## Looking through crystals that contain oxygen for a given elastic constant C11

Among 12 crystals that contain oxygen, I searched for one with an elastic constant C11 of 288.5 GPa, to within 7.0 GPa, calculating candidates one by one with MACE-MPA-0 in MACE.

Earlier calculations give the following volume per atom for the candidates:

```json
[
  {"candidate": "NbPbAsO6 (P312)", "volume per atom (Å³)": 14.34},
  {"candidate": "TiCd2GeO6 (R3)", "volume per atom (Å³)": 12.06},
  {"candidate": "RbLi6BiO6 (R-3m)", "volume per atom (Å³)": 11.48},
  {"candidate": "LiHgO (P4/mmm)", "volume per atom (Å³)": 13.70},
  {"candidate": "BaNaTiBiO6 (F-43m)", "volume per atom (Å³)": 13.88},
  {"candidate": "CrInO3 (R3c)", "volume per atom (Å³)": 11.52},
  {"candidate": "KYTi2O6 (P4/mmm)", "volume per atom (Å³)": 11.84},
  {"candidate": "LuScO3 (P3m1)", "volume per atom (Å³)": 12.00},
  {"candidate": "TiSiO4 (R-3m)", "volume per atom (Å³)": 20.59},
  {"candidate": "Y2AlInO6 (R3)", "volume per atom (Å³)": 12.73},
  {"candidate": "AlGaO3 (R32)", "volume per atom (Å³)": 9.33},
  {"candidate": "MgO (wurtzite)", "volume per atom (Å³)": 12.11}
]
```

The choice is guided by earlier results for crystals that contain oxygen, where a larger volume per atom has mostly come with a lower elastic constant C11.

For CrInO3, the first candidate, I get 310.5 GPa.

To bring the value down I go to a larger volume per atom: MgO at 12.11 Å³ gives 204.2 GPa.

To bring the value up I go to a smaller volume per atom: KYTi2O6 at 11.84 Å³ gives 306.0 GPa.

That is too high, so I take a crystal with a larger volume per atom: TiCd2GeO6, with 12.06 Å³. It gives 264.4 GPa.

The value falls short, so the next candidate is LuScO3, with the smaller volume per atom of 12.00 Å³. I get 268.2 GPa.

This entry ends the search. Judging by the computed values and the rule I followed, the target crystal would need a volume per atom from 11.84 Å³ to 12.00 Å³. I could not find an untried candidate within those bounds. Of all results, KYTi2O6's 306.0 GPa was the closest.